The aim is to identify, among 13 films that contain carbon, one with an ionisation energy of 6.19 eV (within 0.09 eV), calculating candidates one after another with LDA in GPAW 26.7.0. Before these calculations, the structures had been relaxed with r2SCAN. For reference, the table below lists the band gap of all candidates, taken from earlier calculations.

| candidate | crystal structure | film | band gap (eV) |
|---|---|---|---|
| MgC2(001) | I4/mmm | 8.4 Å | 2.5 |
| SiC(10-10) | wurtzite | 13.3 Å, H-capped | 2.5 |
| Si4SnC(100) | Imm2 | 3.6 Å | 1.0 |
| ZrHfC2(10-10) | R-3m | 3.8 Å | 0.3 |
| TiSi3C4(11-20) | P3m1 | 6.3 Å | 1.1 |
| Cs2PtC2(11-20) | P-3m1 | 11.5 Å | 0.8 |
| Si6GeC(010) | Cm | 3.7 Å | 0.7 |
| LiC(100) | Immm | 7.3 Å | 3.3 |
| CdSiTeC(11-20) | R3m | 5.8 Å | 0.7 |
| SnC(110) | zinc blende | 9.0 Å, H-capped | 1.7 |
| CaC2(010) | C2/c | 8.2 Å | 2.0 |
| ZrSiC2(11-20) | R3m | 9.9 Å | 0.7 |
| Si3Ge4C(11-20) | P3m1 | 3.7 Å | 0.7 |

For films that contain carbon, earlier results indicate that the ionisation energy is mostly higher where the band gap is larger. This relation was used to choose candidates.

For CdSiTeC(11-20), the first candidate, the result is 5.43 eV. Since the value falls short, a candidate with a larger band gap comes next. That is Si4SnC(100) (1.0 eV), which gives 5.06 eV. With Si4SnC(100), the result departs from the target instead of approaching it, so the band gap cannot be the only factor. Since the value falls short, a candidate with a larger band gap comes next. That is CaC2(010) (2.0 eV), which gives 5.59 eV. Joining the last two results by a straight line gives an estimated band gap of about 3.1 eV, and LiC(100), with 3.3 eV, is the closest candidate left. Its result is 6.19 eV. The search thus ends with this crystal, which meets the target within the tolerance.